A volume per atom of 11.76 Å³, within 0.20 Å³, is sought among 12 crystals of space group Cmmm that contain oxygen. The volume per atom of each candidate is obtained separately from an r2SCAN calculation in the unnamed code.

The mean atomic mass of every candidate is already known and is listed below.

<table>
<tr><th>candidate</th><th>mean atomic mass (u)</th></tr>
<tr><td>Zr4C3O</td><td>52.12</td></tr>
<tr><td>NaLaZr2O6</td><td>44.03</td></tr>
<tr><td>BiPO4</td><td>50.66</td></tr>
<tr><td>HfSiO4</td><td>45.10</td></tr>
<tr><td>NaLaTi2O6</td><td>35.36</td></tr>
<tr><td>Sr2Cu3O5</td><td>44.59</td></tr>
<tr><td>Ba2SrHf3O9</td><td>69.45</td></tr>
<tr><td>BaSrO4</td><td>48.16</td></tr>
<tr><td>Bi4TeSO4</td><td>105.96</td></tr>
<tr><td>Sc2TaNbO8</td><td>40.98</td></tr>
<tr><td>W2MoO9</td><td>50.64</td></tr>
<tr><td>NbPO4</td><td>31.31</td></tr>
</table>

Earlier results for crystals of space group Cmmm that contain oxygen point to a tendency for the volume per atom to be larger when the mean atomic mass is higher, and the search makes use of this.

The crystal NbPO4 comes first, and its volume per atom turns out to be 9.47 Å³.

The value is too low, which points to a higher mean atomic mass. The next choice, W2MoO9 at 50.64 u, yields 14.91 Å³.

By a linear estimate from the last two results, the target corresponds to a mean atomic mass near 39.45 u. The closest remaining candidate is Sc2TaNbO8 (40.98 u), which yields 11.87 Å³.

The result lies within the allowed deviation from the target, and this crystal ends the search.